## Finding a match in effective hole mass among crystals of four elements

The goal is to find, among 9 crystals of four elements, a crystal whose effective hole mass is 1.324 mₑ to within 0.050 mₑ. The effective hole mass was computed with r2SCAN in the unnamed code, candidate by candidate. The table below lists the minimum direct gap of each candidate, as known from earlier calculations.

```
candidate           minimum direct gap (eV)
Zn3Cd2SeS4 (I-4m2)                    1.762
Sr2ZnBiP (P2_1/m)                     0.683
Mg3Cd3SeS5 (P3m1)                     1.739
Zn2AlCuS4 (I-42m)                     2.196
SrAlGaSe4 (P4/nbm)                    2.597
AlGaIn2O6 (P-6m2)                     2.825
Mg3ZrSn2O9 (P-3m1)                    2.289
BaSn2PbO6 (Amm2)                      2.497
BaCaTi2O6 (R3m)                       2.767
```

The earlier results for crystals of four elements point to a trend: a larger minimum direct gap mostly goes along with a larger effective hole mass. That's what guides the choice here. Zn3Cd2SeS4 comes first, at 0.402 mₑ. Since the result is below the target, I picked a crystal with a larger minimum direct gap, BaCaTi2O6 with 2.767 eV, and got 1.294 mₑ. This one meets the target of 1.324 mₑ, so the search ends here after two runs.